# Mean nearest-neighbour distance of Ga2CdGeN4 (I-4) as a function of biaxial strain in the (001) plane

For Ga2CdGeN4 (I-4), the biaxial strain in the (001) plane is sought at which the mean nearest-neighbour distance equals 1.939 Å to within 0.001 Å. Each run uses PBEsol in VASP. Calculations are available only at -1.5, -0.75, 0, +0.75 and +1.5 %.

At +0.75 %, the first run yields 1.947 Å.

The value so far is too high. Since stretching a crystal usually moves its atoms apart, the next setting is −0.75 %, which gives 1.939 Å. This run is within the tolerance, and the search concludes after two runs.